Among 12 crystals that contain hafnium, the aim was a minimum direct gap of 2.72 eV to within 0.10 eV. Each candidate was calculated in turn with PBE in CP2K. The table below lists the formation energy of each candidate from earlier calculations.

\begin{tabular}{lrr}
\hline
candidate & structure & formation energy (eV/atom) \\
\hline
HfPtGe & half-Heusler & -0.991 \\
ZrHfGe2O8 & Pmmm & -2.391 \\
Hf2TiPb3O9 & P4/mmm & -2.496 \\
Hf2SiSnO8 & I-4m2 & -2.684 \\
HfTi3O8 & P2 & -3.162 \\
HfSiGe2O8 & Pmmm & -2.150 \\
HfTiGe2O6 & Pmm2 & -2.278 \\
SrHfAl6O12 & C2 & -2.949 \\
ZrHf2SiO8 & Amm2 & -3.114 \\
La2HfPbO6 & R-3 & -2.902 \\
Zr2HfSnO8 & P-4m2 & -2.929 \\
BaHfAl2O6 & Imm2 & -2.951 \\
\hline
\end{tabular}

We relied on a trend seen earlier for crystals that contain hafnium, where those with a higher formation energy mostly had a smaller minimum direct gap.

1. For the first candidate, Zr2HfSnO8, the minimum direct gap came out as 2.33 eV.
2. This was too low, so the next candidate had a lower formation energy: HfTi3O8, at −3.162 eV/atom. It gave 2.67 eV.

With this result the crystal was identified, and the search was complete.